Which biaxial strain in the (11-20) plane gives InAlN2 (P3m1) a band gap of 0.760 eV, to within 0.020 eV? Runs with PBE+D3(BJ) in Quantum ESPRESSO 7.5 settle the question. The structures come from an earlier relaxation with PBEsol, not with the method used here. Only the settings -2, -1, 0, +1 and +2 % are available for runs.

A first calculation at -1 % gives 1.060 eV.

This lies too high. To learn which way the value moves, a second run at -2 % follows, giving 1.094 eV.

The last step went the wrong way, so the next run goes to the other side, to +1 %. It gives 0.888 eV.

A straight line through the two latest points meets the target at roughly +2.9 %. At +2 %, the nearest setting, the result is 0.750 eV.

With this result the search is complete.